### A target volume per atom among crystals of space group P3m1

I wanted to find which of 8 crystals of space group P3m1 has a volume per atom of 19.230 Å³, within 0.700 Å³, calculating the volume per atom for one candidate at a time with rSCAN in VASP. The candidates and their known mean atomic mass are as follows.

```json
[
  {"candidate": "ZnGeN2", "mean atomic mass (u)": 41.51},
  {"candidate": "In3SbAs2", "mean atomic mass (u)": 102.68},
  {"candidate": "CuAuSnBi", "mean atomic mass (u)": 147.05},
  {"candidate": "CrMo7N8", "mean atomic mass (u)": 52.23},
  {"candidate": "TaGe2B", "mean atomic mass (u)": 84.25},
  {"candidate": "CdHgSeS", "mean atomic mass (u)": 106.01},
  {"candidate": "Si7Ge3Sn2", "mean atomic mass (u)": 54.33},
  {"candidate": "NbCrCN", "mean atomic mass (u)": 42.73}
]
```

I guide the choice by a trend seen in earlier results for crystals of space group P3m1: those with a higher mean atomic mass mostly have a larger volume per atom.

My first calculation was for CrMo7N8. It gave 9.811 Å³.

The result is below the target. Next came In3SbAs2, with a higher mean atomic mass of 102.68 u, which gave 30.732 Å³.

By a linear estimate from the last two results, the target corresponds to a mean atomic mass near 74.94 u. The closest candidate left is TaGe2B, at 84.25 u. It gave 17.152 Å³.

The search closes without a match. Judging by the guiding rule and what I have computed so far, the mean atomic mass of the wanted crystal should be between 84.25 u and 102.68 u. Among the candidates I have not yet tried, none lies in this window. The nearest value I obtained was TaGe2B's, at 17.152 Å³.